Using VASP and PBEsol, a series of runs was performed on Li3FeN2 (Ibam) to locate the strain along [010] under uniaxial stress at which its uniaxial stress equals -6.302 GPa within 0.600 GPa. Runs can be carried out at -2.4, -1.2, +1.2 and +2.4 % and at no other settings.

The first run, at +2.4 %, gives 5.487 GPa. So far the value is too high. It is known that more stretching needs more tensile stress. The search therefore continues with +1.2 %, and the result is 2.820 GPa. A linear estimate from the last two results places the target near -2.9 %, so the next run is made at -2.4 %, yielding -6.114 GPa. As this lies within the tolerance around the target value, -6.302 GPa, the search stops here after three runs.

For reference, the runs are summarised below in the order of their execution.

```
strain (%)  uniaxial stress (GPa)
2.4                         5.487
1.2                         2.820
-2.4                       -6.114
```